The goal is to find, among 14 crystals that contain silicon, one with a mean nearest-neighbour distance of 2.67 Å ± 0.04 Å. Each candidate is calculated with PBEsol in SIESTA. The mean atomic mass is available for each candidate beforehand:

| candidate | mean atomic mass (u) |
|---|---|
| TiTaSi (P3_212) | 85.6 |
| TaSi2 (I4/mmm) | 79.0 |
| Co2NiRuSi8 (I4/mmm) | 41.9 |
| RuWSi2 (Heusler) | 85.3 |
| Si5Ge (C2/m) | 35.5 |
| TiNiSi4 (Amm2) | 36.5 |
| ZrSiO4 (P6_3mc) | 30.6 |
| Sr2SiCN4 (C2/m) | 33.9 |
| SiGe3 (P-3m1) | 61.5 |
| NbSi4Ge4C (R3m) | 50.8 |
| SrMgSi (P4/nmm) | 46.7 |
| Sc2Co2SiSn (Fmm2) | 59.1 |
| ZrSiC2 (P6_3mc) | 35.8 |
| HfNb3Si3Ge (Pm) | 76.8 |

Earlier results for crystals that contain silicon show that those with a higher mean atomic mass mostly have a larger mean nearest-neighbour distance. This guides the choice of the next candidate.

Starting with NbSi4Ge4C, we obtain a mean nearest-neighbour distance of 2.27 Å. Since the value is too low, we choose HfNb3Si3Ge, whose mean atomic mass is higher at 76.8 u. The result is 2.53 Å. Too low. The next candidate, RuWSi2, has a higher mean atomic mass of 85.3 u and gives 2.58 Å. The value falls short. TiTaSi, with a higher mean atomic mass of 85.6 u, is tried next and gives 2.70 Å. The search therefore ends here, with this crystal as the one sought.